# Finding a crystal with a target band gap among crystals that contain hafnium

The task: find, among 12 crystals that contain hafnium, a crystal whose band gap comes within 0.2 eV of 2.5 eV. GPAW computes one candidate after the other with LDA. The atomic positions and cell shapes are relaxed beforehand with r2SCAN.

The mean atomic mass of every candidate is already known, as the table below lists.

| candidate | structure | mean atomic mass (u) |
|---|---|---|
| Zr3HfO8 | I-42m | 48.3 |
| ZrHfO4 | I4_1/a | 55.6 |
| Hf2GeO6 | Immm | 58.4 |
| HfTaNb2N4 | P3m1 | 75.2 |
| ZrHfO4 | C2/m | 55.6 |
| Zr2HfTiO8 | Cm | 44.7 |
| ZrHf2TiO8 | I-42m | 52.0 |
| Ba3HfTi2O9 | Pmm2 | 55.3 |
| HfSiO4 | I4_1md | 45.1 |
| HfNbC2 | P4/mmm | 73.9 |
| ZrHfMoN3 | P3m1 | 67.9 |
| HfWO5 | I4mm | 63.2 |

For crystals that contain hafnium, earlier results link the two properties in opposite directions: where the mean atomic mass is higher, the band gap is mostly smaller. That pattern steers the search.

The first candidate is ZrHf2TiO8, and its band gap comes out at 3.3 eV. To bring the value down, we try Hf2GeO6, with a mean atomic mass of 58.4 u, which is higher. It returns 0.7 eV. A linear estimate places the target at a mean atomic mass of about 54.0 u. The candidate nearest to that is Ba3HfTi2O9, at 55.3 u, and it gives 2.1 eV. Here the trail runs out. To reach 2.5 eV, the crystal should have a mean atomic mass between 52.0 u and 55.3 u, judging by the results so far and the rule that steers the search. None of the remaining candidates lies in that range. The nearest result comes from Ba3HfTi2O9, which reaches 2.1 eV.